We look for a crystal with a density of 5.73 g/cm³, within 0.10 g/cm³, among 12 crystals of space group P-6m2 that contain sulfur. Each candidate is calculated separately with r2SCAN+D3(BJ), using VASP 6.6.1.

The following table lists the candidates together with their known mean atomic mass.

| candidate | mean atomic mass (u) |
|---|---|
| ReW3S8 | 82.9 |
| W3MoS8 | 75.3 |
| ReMo3S8 | 60.9 |
| TaMoS4 | 67.5 |
| ReW2MoS8 | 75.5 |
| MoSeS | 69.0 |
| WMo2S6 | 63.1 |
| TaNb3S8 | 59.7 |
| In4Se3S | 91.0 |
| NbSnS4 | 56.6 |
| Nb2WS6 | 62.4 |
| W2Se3S | 106.1 |

Among crystals of space group P-6m2 that contain sulfur, a higher mean atomic mass has mostly gone together with a higher density in earlier results, and the search uses this as a guide.

The first candidate is NbSnS4, and its density comes out as 4.49 g/cm³. To raise the value toward the target, we move to a higher mean atomic mass with MoSeS, whose mean atomic mass is 69.0 u. Its result is 5.99 g/cm³. A straight line through the last two results puts the target at a mean atomic mass of about 66.9 u. Of the candidates left, TaMoS4 (67.5 u) comes nearest, and it gave 6.01 g/cm³. Against the rule of thumb, TaMoS4 gave a value further from the target. The mean atomic mass alone does not decide the outcome, and the search goes on. Since the last result is too high, WMo2S6 is chosen next for its lower mean atomic mass of 63.1 u. The calculation gives 5.69 g/cm³. This crystal meets the requirement, and the search is complete after four runs.